The target is a strain normal to the plane of −0.650 % for Al2Ga3InSb6 (P31m), within 0.100 %. I varied the biaxial strain in the (0001) plane and calculated each setting with MACE-MPA-0 in MACE. The settings available to me are -2.4, -1.2, +1.2 and +2.4 %, and nothing in between.

Starting at −2.4 %, I got 1.448 %.

Right now the value is too high. Since a crystal that is stretched in a plane usually gets thinner across it, I moved to −1.2 %. The value there is 0.705 %.

A linear estimate through the last two runs points to about +1.0 %. +1.2 % is the nearest setting available, and it gives −0.657 %.

This one is within the tolerance. The search is finished.

Below are all the runs I just described, in the order they were made.

```json
[
  {"strain (%)": -2.4, "normal strain (%)": 1.448},
  {"strain (%)": -1.2, "normal strain (%)": 0.705},
  {"strain (%)": 1.2, "normal strain (%)": -0.657}
]
```